We search among 11 films that contain boron for one whose minimum direct gap equals 2.50 eV to within 0.08 eV. Each candidate is calculated in turn, using PBEsol in VASP 6.6.1. Earlier calculations give the mean nearest-neighbour distance of each candidate, and these values are listed in the table below.

| candidate | crystal structure | film | mean nearest-neighbour distance (Å) |
|---|---|---|---|
| GaBP2(11-20) | R3m | 7.1 Å | 2.03 |
| BPC2(110) | P222_1 | 11.4 Å | 1.65 |
| GaInBP3(11-20) | P3m1 | 3.7 Å | 2.12 |
| AlB3As2P2(010) | Cm | 3.4 Å | 1.96 |
| Mg3BN3(110) | P4/mmm | 8.7 Å | 1.75 |
| InBSbP(11-20) | P3m1 | 5.8 Å | 2.14 |
| Al5B2N7(110) | – | 11 Å, B at the surface | 1.74 |
| GaB2N3(100) | Imm2 | 8.2 Å | 1.58 |
| Ba2CaB2O6(100) | C2/m | 4.2 Å | 1.71 |
| LaBO3(010) | – | 8 Å, O at the surface | 1.57 |
| BSbO4(100) | I-4 | 9.6 Å | 1.53 |

In earlier results for films that contain boron, a larger mean nearest-neighbour distance has mostly been accompanied by a smaller minimum direct gap. We use this trend to decide which of the candidates to examine.

We start with LaBO3(010), for which the calculation gives 3.56 eV. Being above the target, the result points toward a larger mean nearest-neighbour distance, so we calculate Al5B2N7(110) (1.74 Å) and find 1.41 eV. Drawing a straight line through the two latest results, we expect the target near a mean nearest-neighbour distance of 1.65 Å. The closest remaining candidate is BPC2(110) (1.65 Å), which yields 0.40 eV. With BPC2(110), the value moved away from the target rather than toward it. This shows that the mean nearest-neighbour distance is not the only factor, and the search goes on. Since the value lies below the target, we turn to a crystal with a smaller mean nearest-neighbour distance, namely GaB2N3(100) with 1.58 Å, and obtain 2.46 eV. This is within the tolerance around the target of 2.50 eV, so the crystal sought has been found.